The question addressed is which biaxial strain in the (001) plane gives FeNi2Ge (P4/mmm) an in-plane stress of 5.52 GPa to within 0.60 GPa. The answer comes from a series of PBEsol calculations in VASP. Calculations are limited to a fixed set of settings, namely -2, -1, +1 and +2 %.

Starting at +1 %, the workflow obtains 2.89 GPa. The value obtained so far is too low. Because more stretching needs more tensile stress, the search moves to +2 %, which gives 5.44 GPa. This meets the target within the allowed tolerance, and the search ends with two runs in total.